The question is which of 11 crystals of space group P6/mmm has a degree of spin polarisation near the Fermi level of 76.7 %, within 3.0 %. The degree of spin polarisation near the Fermi level is calculated with PBEsol in Quantum ESPRESSO 7.5, one candidate at a time.

For each candidate the volume per atom is already known from earlier calculations, and these values are collected in the following table.

```
candidate  volume per atom (Å³)
ScCo5                    12.447
YIn2Ru3                  18.752
LaCo5                    13.854
CoSb                     16.457
TiGa2                    15.228
CdCo                     16.603
YRu3Sn2                  18.969
YCo5                     13.133
Ni                       10.597
YRu3Pb2                  19.914
CrP2                     12.575
```

Earlier results for crystals of space group P6/mmm point to a tendency for the degree of spin polarisation near the Fermi level to be lower when the volume per atom is larger, and the search makes use of this.

First to be calculated is YRu3Sn2, which comes out at 5.8 %. To bring the result up, a crystal with a smaller volume per atom is needed, and CrP2, with a volume per atom of 12.575 Å³, gives 41.8 %. Since the result lies below the target, the next candidate should have a smaller volume per atom. The crystal Ni, with 10.597 Å³, gives 81.0 %. To bring the result down, a crystal with a larger volume per atom is needed, and ScCo5, with a volume per atom of 12.447 Å³, gives 76.5 %. The result lies within the allowed deviation from the target, and this crystal ends the search.